The band gap of LaSO (Cmce) as a function of thickness of a film with (110) faces

For LaSO (Cmce), the thickness of a film with (110) faces is sought at which the band gap equals 2.09 eV to within 0.02 eV. The calculations employ r2SCAN and were run in VASP 6.6.1. Calculations can be carried out only at the following settings: 5.4, 8, 10.7 and 13.4 Å.

The initial run was made at 8 Å and produced 2.31 eV. The value exceeds the target, but from one run it cannot be told which way to go. A second calculation at 10.7 Å was carried out for this reason and yielded 2.19 eV.

The last step went in the right direction but not far enough, so the next run was made further on, at 13.4 Å. It gave 2.09 eV. The result is within the tolerance, so no further runs are required.

A summary of every run described above follows, listed in the order in which the runs were completed.

| thickness (Å) | band gap (eV) |
|---|---|
| 8 | 2.31 |
| 10.7 | 2.19 |
| 13.4 | 2.09 |